Which of these 14 crystals of space group Fm-3m that contain bromine has a formation energy of -1.838 eV/atom, give or take 0.050 eV/atom? One candidate at a time, PBEsol calculations in VASP answer that. Based on earlier calculations, the candidates have the following volume per atom:

| candidate | volume per atom (Å³) |
|---|---|
| K2InAgBr6 | 31.71 |
| Tl2SnBr6 | 30.83 |
| Cu6Br3N | 16.54 |
| K3LaBr6 | 41.93 |
| Cs2InAgBr6 | 32.51 |
| Cs2TeBr6 | 35.66 |
| YAg3Br6 | 31.55 |
| Cs2ZrBr6 | 34.96 |
| Cs2CdHgBr6 | 33.59 |
| K6Br3N | 38.02 |
| Cs2AgBiBr6 | 35.01 |
| Cs3ScBr6 | 41.94 |
| Li3YBr6 | 30.24 |
| K2OsBr6 | 29.53 |

Going by earlier results for crystals of space group Fm-3m that contain bromine, those with a larger volume per atom mostly have a lower formation energy. This guides which one to try.

1. Starting with K2OsBr6, the result is -1.016 eV/atom.
2. That is too high, so a crystal with a larger volume per atom comes next: K6Br3N, whose volume per atom is 38.02 Å³. It gives -0.862 eV/atom.
3. That moved away from the target for K6Br3N, so the rule based on volume per atom clearly has limits. To bring the value down, Cs3ScBr6 is next, as its volume per atom is larger (41.94 Å³). The result is -1.902 eV/atom.
4. The last two results, joined by a straight line, reach the target at a volume per atom of about 41.70 Å³. So next is K3LaBr6, with 41.93 Å³, giving -1.876 eV/atom.

It falls within the tolerance, so the crystal has been found.